Dependence of the lattice parameter c of Cu3TeS3Cl (R3m) on share of Cu replaced by Ag

The question was at which share of Cu replaced by Ag the lattice parameter c of Cu3TeS3Cl (R3m) comes to 10.55 Å, within 0.06 Å. We answered it with AM05 calculations in SIESTA. The accessible settings are restricted to 0, 33.3, 66.7 and 100 %.

The initial run at 66.7 % resulted in 10.87 Å.

The value was too high, but one run cannot show the direction. We therefore ran a second calculation at 33.3 % and obtained 10.55 Å.

This lies within the tolerance of the target value. No further runs are needed.